This search covers 13 crystals of space group I-42m. We seek a longitudinal speed of sound of 4.54 km/s within 0.09 km/s. Each candidate is calculated in turn with r2SCAN in the unnamed code.

Earlier calculations give the mean nearest-neighbour distance of each candidate:

| candidate | mean nearest-neighbour distance (Å) |
|---|---|
| ZnCu2GeSe4 | 2.41 |
| Th4As3PTe4 | 3.09 |
| ZnCu2GeS4 | 2.27 |
| Zn4TeSe2S | 2.41 |
| AlNi2AgTe4 | 2.53 |
| ZnCu2GeTe4 | 2.58 |
| Zr2GeSnO8 | 1.95 |
| K2NaSbS4 | 2.63 |
| Al4GeSb2Se | 2.53 |
| Cu2HgSiSe4 | 2.38 |
| TaCu3S4 | 2.29 |
| In4GeSb2Se | 2.70 |
| K2AlInTe4 | 2.92 |

Earlier results for crystals of space group I-42m show that a larger mean nearest-neighbour distance mostly goes with a lower longitudinal speed of sound. This guides the choice. The search begins with Zr2GeSnO8, which gives 7.05 km/s. This is too high, so a crystal with a larger mean nearest-neighbour distance is next: K2NaSbS4, with 2.63 Å. It gives 3.32 km/s. Since this is too low, a crystal with a smaller mean nearest-neighbour distance is taken next: ZnCu2GeS4, with a mean nearest-neighbour distance of 2.27 Å, which gives 5.49 km/s. Too high, so a crystal with a larger mean nearest-neighbour distance is tried: AlNi2AgTe4, at 2.53 Å, which gives 3.59 km/s. Since the value is too low, we try Cu2HgSiSe4. Its mean nearest-neighbour distance of 2.38 Å is smaller. The result is 4.04 km/s. A linear estimate from the last two results points to a mean nearest-neighbour distance near 2.21 Å. The closest remaining candidate is TaCu3S4 (2.29 Å). Its result is 4.57 km/s. This is the crystal sought. In total, six runs were made.